**Screening crystals of space group P1 by band gap**

We searched 14 crystals of space group P1 for a band gap of 4.25 eV within 0.10 eV, running HSE06@PBE in GPAW 26.7.0 on one candidate at a time. The geometries used here came from an earlier relaxation with PBE.

Each candidate's mean atomic mass, known beforehand, is listed here.

| candidate | mean atomic mass (u) |
|---|---|
| Li3TaTe4O12 | 45 |
| Na2BiSbO4 | 55 |
| Mg4Hf2SiSnN8 | 45 |
| Ge2Se3S | 69 |
| Si2GeSn3Se12 | 80 |
| Si2GeSn3O12 | 38 |
| Y2Al2GaInN6 | 42 |
| Al3GaIn2P2N4 | 42 |
| Cs4GaB3Se12 | 79 |
| Mg2Zn2TeSeS2 | 56 |
| Si2GeSn3S12 | 48 |
| Te4Se5 | 101 |
| CsRbSn4Br5Cl5 | 79 |
| AlGa3In2As5P | 73 |

In earlier results for crystals of space group P1, the band gap was mostly smaller when the mean atomic mass was higher. The candidates were chosen with this in mind.

The first candidate was Mg2Zn2TeSeS2, with a band gap of 2.26 eV. Too low: the next choice was Si2GeSn3O12, whose mean atomic mass was lower at 38 u. The result was 4.22 eV. This was the crystal the search had been looking for, found after two runs.